Calculations with PBE0 in VASP are used to find, among 12 crystals that contain germanium, one whose band gap equals 4.181 eV within 0.100 eV. One candidate is calculated at a time. Before the present calculations, each structure was relaxed with PBEsol.

For every candidate, the mean atomic mass is available in advance, as shown here.

```
candidate   structure  mean atomic mass (u)
Sc2GeTe4         Cccm                  96.1
GeSnO4         I4_1md                  42.6
Ge3N4           I-43d                  39.1
SiGe3Sn2N8         Pm                  42.5
TiGe2SnO6        P4mm                  40.8
CsGeI2F        P4/mmm                  95.7
SiGe15             Pm                  69.8
Zr2NiPtGe2      P-4m2                  96.9
GeC          wurtzite                  42.3
NaTaGeO5         C2/c                  44.6
Ge3Sn3N8           R3                  49.0
ZnGeO3            R3c                  37.2
```

Earlier results for crystals that contain germanium show that those with a higher mean atomic mass mostly have a smaller band gap. This guides the choice of the next candidate. Calculated first, GeSnO4 has a band gap of 3.595 eV. Since the result is below target, ZnGeO3 is chosen for its lower mean atomic mass of 37.2 u. It gives 4.269 eV. The result is close enough to 4.181 eV, so this is the crystal that was looked for. The search took two runs.